Task: find the pressure at which the mean nearest-neighbour distance of Ru (hcp) reaches 2.614 Å, within 0.002 Å. Each trial is a WC calculation in SIESTA. The settings that can be run are 0, 4, 8, 12 and 16 GPa, and nothing in between.

A first calculation at 8 GPa yields 2.621 Å. So far the result is too high, and it is known that pressure usually brings the atoms closer together. The search therefore continues with 16 GPa and obtains 2.605 Å. A straight line through the last two runs reaches the target at about 11.5 GPa. The nearest available setting is 12 GPa, which gives 2.613 Å. The target of 2.614 Å is now met within the tolerance, and the search is complete.